## A worked search: the effective hole mass of crystals that contain cadmium

Which of 8 crystals that contain cadmium had an effective hole mass of 0.4 mₑ, within 0.1 mₑ? To find out, we calculated the effective hole mass of one candidate at a time, using r2SCAN+D4 in VASP. Before starting, we collected the minimum direct gap of every candidate from earlier calculations, as shown in the following table.

| candidate | minimum direct gap (eV) |
|---|---|
| Zn4CdSe2S3 (R3m) | 1.8 |
| CdTe (zinc blende) | 1.2 |
| Mg4CdSe2S3 (R3m) | 2.8 |
| MgCd2Te2Se (Cm) | 1.6 |
| Cd3Bi2S2Cl8 (C2/m) | 3.1 |
| CdAs2 (I4_122) | 1.2 |
| CdHgS2 (P-4m2) | 0.6 |
| Be4CdSe2S3 (R3m) | 2.5 |

We used a trend seen in earlier results for crystals that contain cadmium: those with a larger minimum direct gap mostly had a larger effective hole mass. This guided which candidate we picked.

We started with CdAs2. Its effective hole mass was 0.2 mₑ. Since the value was too low, the next candidate needed a larger minimum direct gap. We took Zn4CdSe2S3 (1.8 eV), which gave 0.4 mₑ. Its result fell within the tolerance of the target, and we ended the search after two runs.